Selecting among crystals of space group P3m1 that contain selenium by mean nearest-neighbour distance

The aim is to identify one of 10 crystals of space group P3m1 that contain selenium with a mean nearest-neighbour distance of 2.75 Å, accurate to 0.02 Å, and r2SCAN calculations in VASP 6.6.1 are carried out candidate by candidate. Each candidate's mean atomic mass, known from the outset, is collected in the table that follows.

```json
[
  {"candidate": "GaAgSe2", "mean atomic mass (u)": 84},
  {"candidate": "Cd3Te2Se", "mean atomic mass (u)": 112},
  {"candidate": "ZnCd3TeSe3", "mean atomic mass (u)": 96},
  {"candidate": "Cd4Hg2Se3S3", "mean atomic mass (u)": 99},
  {"candidate": "Cd4Hg2TeSe5", "mean atomic mass (u)": 114},
  {"candidate": "ZnBeTeSe", "mean atomic mass (u)": 70},
  {"candidate": "MgCu7Se2S6", "mean atomic mass (u)": 51},
  {"candidate": "HfSi2GeSe8", "mean atomic mass (u)": 78},
  {"candidate": "ReWMoSe9", "mean atomic mass (u)": 98},
  {"candidate": "Pb4Te2SeS", "mean atomic mass (u)": 149}
]
```

Among crystals of space group P3m1 that contain selenium, earlier results indicate that a higher mean atomic mass mostly goes together with a larger mean nearest-neighbour distance, which served as a guide in selecting the next candidate. MgCu7Se2S6 is taken as the first candidate and yields 2.26 Å. Too low a result leads next to Cd3Te2Se, whose mean atomic mass of 112 u is higher, and the calculation gives 2.75 Å. The crystal thus satisfies the requirement, and the search concluded after two runs.